Calculations with PBEsol in VASP 6.6.1 were used to locate the share of Ge replaced by Si at which the lattice parameter a of NbCoGe (half-Heusler) came to 5.6057 Å, within 0.0030 Å. Only the settings 0, 25, 50, 75 and 100 % were available for the calculations.

The first run, at 75 %, gave 5.5887 Å.

The value so far was too low, so a second calculation was performed at 50 % to determine the direction. This gave 5.6057 Å. With this value within the tolerance, the search ended.